The task is to find the strain along [001] under uniaxial stress that puts the volume per atom of TaWAs2 (Pmm2) at 16.44 Å³, with a tolerance of 0.01 Å³. We calculate with PET-OMAD-S, using UPET. The available settings are -1.5, -1, -0.5 and 0 %. There are no runs at any other setting.

First run, at −1 %: 16.36 Å³.

We know that stretching a crystal usually gives it more volume. With the current value too low, that points to 0 %, and the run there gives 16.43 Å³. Inside the tolerance. The search finishes after two runs.